Which of 9 crystals of space group Pm that contain nitrogen has an effective electron mass of 0.226 mₑ, within 0.010 mₑ? We calculate the effective electron mass of one candidate at a time with PBEsol in CP2K.

Each candidate's band gap comes from earlier calculations and appears in the table below.

| candidate | band gap (eV) |
|---|---|
| Hf2GeSn3N8 | 0.69 |
| Si5PbN8 | 1.79 |
| HfSi4GeN8 | 2.77 |
| Si3Ge3N8 | 3.15 |
| Si4GeSnN8 | 2.92 |
| HfSi5N8 | 2.81 |
| Zr2Si2GeSnN8 | 1.57 |
| HfGeSn4N8 | 0.37 |
| Zr3Si2GeN8 | 1.63 |

Earlier data on crystals of space group Pm that contain nitrogen suggest that the band gap and the effective electron mass rise together: a larger band gap mostly comes with a larger effective electron mass. The choice of candidates follows this.

1. We begin with HfSi5N8, which gives 0.869 mₑ.
2. Since the value lies above the target, we choose HfGeSn4N8 for its smaller band gap, 0.37 eV. Its result is 0.166 mₑ.
3. On a straight line, the target sits at a band gap around 0.58 eV. We pick Hf2GeSn3N8, whose band gap of 0.69 eV comes closest, and obtain 0.240 mₑ.

For a crystal that meets the target of 0.226 mₑ, the results and the search rule call for a band gap from 0.37 eV to 0.69 eV. That is where the search stops, because no untried candidate falls in the range. The closest value so far, 0.240 mₑ, belongs to Hf2GeSn3N8.